Crystals of space group Pm screened for a target mean nearest-neighbour distance

Which of 11 crystals of space group Pm has a mean nearest-neighbour distance of 2.7452 Å, within 0.0300 Å? The mean nearest-neighbour distance is calculated with AM05 in SIESTA, one candidate at a time.

Candidates and their mean atomic masses, known in advance:

| candidate | mean atomic mass (u) |
|---|---|
| CoPt3SiGe3 | 111.3 |
| Zr3SiGe2N8 | 39.9 |
| TiRuWMoO8 | 46.4 |
| Mg3ZnTe2SeS | 63.1 |
| Nb2W3C2N3 | 80.3 |
| Al2Ni4BiSb | 77.4 |
| Mg2ZnCdO4 | 36.3 |
| MgZn5Cd2O8 | 44.0 |
| Ta2W3C2N3 | 97.9 |
| V2W3C2N3 | 71.9 |
| Cd4Te3Se | 113.9 |

For crystals of space group Pm, a higher mean atomic mass has mostly been found together with a larger mean nearest-neighbour distance in earlier results. The next candidate was selected on this basis.

MgZn5Cd2O8 is calculated first: 1.9908 Å. Too low. Next is Cd4Te3Se, whose mean atomic mass is higher (113.9 u). Result: 2.7243 Å. With this result the search ends, since this crystal is the one being looked for.